Which of 16 crystals that contain phosphorus has an elastic constant C12 of 37.90 GPa, within 3.00 GPa, is determined with MACE-MPA-0 in MACE, the elastic constant C12 being calculated for one candidate at a time.

Values of the mean nearest-neighbour distance, obtained in earlier calculations, are given for each candidate in the following table.

| candidate | structure | mean nearest-neighbour distance (Å) |
|---|---|---|
| In2AsP | R3m | 2.614 |
| Ga5SbAs2P2 | R3m | 2.441 |
| Al4GaAs3P2 | I-4m2 | 2.431 |
| Al8P7N | R3m | 2.286 |
| In5As2P3 | I-4m2 | 2.610 |
| LaCoPS | P4/nmm | 2.557 |
| Sc2PBr3 | P4/mmm | 2.664 |
| Ba2SbPO6 | Fm-3m | 2.066 |
| Si3P4 | P-43m | 2.281 |
| TaNb3P3C | R3m | 2.398 |
| Ca3Li3SbAsP | P-6 | 2.852 |
| GaPO4 | I-4 | 1.596 |
| MgP2O6 | P4_2/mnm | 1.743 |
| ScAgPBr | R3m | 2.618 |
| Al3Ga2AsP4 | R3m | 2.385 |
| GaIn4As4P | I-4m2 | 2.608 |

Among crystals that contain phosphorus, a lower elastic constant C12 is mostly seen where the mean nearest-neighbour distance is larger, according to earlier results. This guides the selection.

For ScAgPBr, taken first, the elastic constant C12 is found to be 22.67 GPa.

This is too low, so a crystal with a smaller mean nearest-neighbour distance is taken next: Ga5SbAs2P2, with 2.441 Å. It gives 40.28 GPa.

The crystal sought is thus found after two runs.